**Selecting one of the crystals of space group C2 that contain sulfur by its longitudinal speed of sound**

Which of 11 crystals of space group C2 that contain sulfur has a longitudinal speed of sound of 2.954 km/s, within 0.070 km/s? The longitudinal speed of sound is calculated for one candidate at a time with PET-OMAD-S in UPET.

The mean nearest-neighbour distance of each candidate is known from earlier calculations. The table lists it.

| candidate | mean nearest-neighbour distance (Å) |
|---|---|
| Al2Ag2Se3S | 2.374 |
| In4SeS5 | 2.568 |
| Al2Ag2SeS3 | 2.340 |
| Zn2Cu4SiGeS8 | 2.230 |
| BeAg2SiS4 | 2.171 |
| Al3GaAg4S8 | 2.325 |
| Zn2Cd4Te4SeS | 2.604 |
| ZnHgSiSe2S2 | 2.284 |
| Li2In4Bi2Se3S | 2.579 |
| Hg6TeSe3S2 | 2.594 |
| ZnHgSnSe2S2 | 2.410 |

In crystals of space group C2 that contain sulfur, mean nearest-neighbour distance and longitudinal speed of sound mostly move in opposite directions, according to earlier results. So a larger mean nearest-neighbour distance points to a lower longitudinal speed of sound. This guides the choice. BeAg2SiS4 goes first and gives 4.446 km/s. The value is too high. So the next pick is ZnHgSnSe2S2, whose mean nearest-neighbour distance is larger, at 2.410 Å. It gives 3.071 km/s. This is above the target. A candidate with a larger mean nearest-neighbour distance is needed, and In4SeS5 (2.568 Å) is chosen. It gives 4.528 km/s. This is a step away from the target, contrary to the rule of thumb. The mean nearest-neighbour distance of In4SeS5 did not predict it well. The search continues. To bring the value down, Hg6TeSe3S2 is calculated (mean nearest-neighbour distance 2.594 Å, larger): 2.915 km/s. This is the crystal sought. The search took four runs.